## Dependence of the volume per atom of Al2AsP (R3m) on share of Al replaced by Ga

Calculations with PBE in VASP were used to find the share of Al replaced by Ga at which Al2AsP (R3m) has a volume per atom of 22.19 Å³, within 0.01 Å³. Runs can be performed at 0, 25, 50, 75 and 100 %, and at no other setting.

We started at 75 % and obtained 22.24 Å³. Since one run alone gives no direction and the value was too high, a second run followed at 50 %. It yielded 22.23 Å³. The direction was right, but the step too small. We therefore continued to 25 % and obtained 22.20 Å³. This meets the tolerance. In total, the search required three runs.